## The biaxial strain in the (100) plane that brings In2SiGeO7 (Cm) to the wanted density

At what biaxial strain in the (100) plane does In2SiGeO7 (Cm) reach a density of 5.21 g/cm³, to within 0.01 g/cm³? I run PBE calculations in VASP 6.6.1 to answer that. Keep in mind that the setup allows -1.5, -0.75, 0, +0.75 and +1.5 % and nothing else.

The first result, at 0 %, is 5.17 g/cm³.

At this point the result is too low, and stretching a crystal usually lowers its density. That points to -0.75 %, and the run there gives 5.21 g/cm³. This meets the target 5.21 g/cm³ within the tolerance, so no further runs are needed.